This section determines the strain along [0001] under uniaxial stress at which the volume per atom of Ni2P (P-62m) reaches 11.019 Å³, within 0.006 Å³. The answer is obtained from MACE-MPA-0 calculations in MACE 0.3.16. The available runs are restricted to the settings -3.6, -2.4, -1.2 and 0 %.

The initial run is made at 0 % and gives 11.098 Å³. As the current value is too high and stretching a crystal usually gives it more volume, the search moves to −2.4 %. The result there is 11.017 Å³. The result agrees with the target of 11.019 Å³ within the tolerance, so no further run is needed.